The question is which of 8 crystals of three elements has a mean nearest-neighbour distance of 2.9564 Å, within 0.0400 Å. The mean nearest-neighbour distance is calculated with PET-MAD-S 1.6 in UPET, one candidate at a time. The table lists the known mean atomic mass for each candidate.

```
candidate  structure  mean atomic mass (u)
LiGa2Rh      Heusler                 62.32
In2BrF        P4/mmm                 82.14
BaSrAu10      P6/mmm                182.89
Nb2AlC      P6_3/mmc                 56.20
SrHfSb6           Cm                124.58
Sc3CoC4         Immm                 30.23
NaTaO3          Pnma                 50.39
LiRhO2          R-3m                 35.46
```

Earlier results for crystals of three elements show that those with a higher mean atomic mass mostly have a larger mean nearest-neighbour distance, which helps guide the choice.

I began with LiRhO2 and got a mean nearest-neighbour distance of 2.0844 Å.

To bring the value up, SrHfSb6 is next, as its mean atomic mass is higher (124.58 u). The result is 2.9445 Å.

It falls within the tolerance, so the crystal has been found.